# Finding the thickness of a film with (001) faces that gives SiN2 (Pa-3) a chosen ionisation energy

At which thickness of a film with (001) faces does the ionisation energy of SiN2 (Pa-3) reach 5.971 eV, to within 0.007 eV? Calculations with r2SCAN in VASP are used to find out. Calculations can be run only at the following settings: 4.4, 6.7, 8.9 and 11.1 Å.

At 6.7 Å, the starting point, the result is 6.063 eV. The result exceeds the target, but it does not tell us which way to go. A second run at 11.1 Å gives 6.110 eV. Since the last step took us the wrong way, the next run is on the other side, at 4.4 Å. It yields 5.968 eV. The result falls within the tolerance, so no further runs are needed. In all, three runs were made.